Substitution energy across a set of point defects in crystals that contain gallium

The aim is to find, among 10 point defects in crystals that contain gallium, one with a substitution energy of 7.13 eV within 0.06 eV. Candidates are calculated one after the other with LDA in Quantum ESPRESSO.

Values of the change in volume per atom for all candidates were available from earlier calculations and are collected below.

```
candidate	crystal structure	defect	change in volume (%)
GaN	Cmc2_1	Al-doped, +1.2% biaxial strain in the (11-20) plane, cell of 32 atoms	-0.21
GaIn5P6	Pm	Ge-doped, cell of 24 atoms	-0.81
AlGaIn2As4	R3m	Hg-doped, cell of 32 atoms	0.91
Al4Ga2As5P	P3m1	Te-doped, cell of 36 atoms	2.00
GaIn5As3P3	P3m1	Sn-doped, cell of 48 atoms	0.42
GaInN2	P3m1	Pb-doped, cell of 36 atoms	1.24
GaAl3As4	R3m	Cd-doped, cell of 32 atoms	0.91
GaInO3	P6_3/mmc	Sn-doped, cell of 30 atoms	1.24
MgGa2O4	spinel	Bi-doped, cell of 28 atoms	6.68
GaCuSe2	I-42d	Pb-doped, cell of 32 atoms	2.90
```

Since earlier results for point defects in crystals that contain gallium mostly pair a larger change in volume per atom with a higher substitution energy, the candidates are chosen accordingly.

1. We start with Ge-doped GaIn5P6, which gives 1.00 eV.
2. Being below the target, this calls for a larger change in volume per atom. Bi-doped MgGa2O4, at 6.68 %, gives 7.14 eV.

The crystal matches the target value 7.13 eV within the tolerance, which ends the search.